Suppose we need the band gap of ZnS (zinc blende) to be 3.02 eV, within 0.01 eV. Calculations with G0W0@PBE in VASP tell us which biaxial strain in the (001) plane achieves this. All structures were first relaxed with PBE and then used as they were. Calculations are available only at the following settings: -1.5, 0, +1.5 and +3 %.

The search opens with a run at 0 %, which gives 3.15 eV.

This is too high, and from one run alone we cannot tell which way to go. A second run at +1.5 % gives 3.02 eV.

Since this agrees with 3.02 eV within the tolerance, the search is complete after two runs.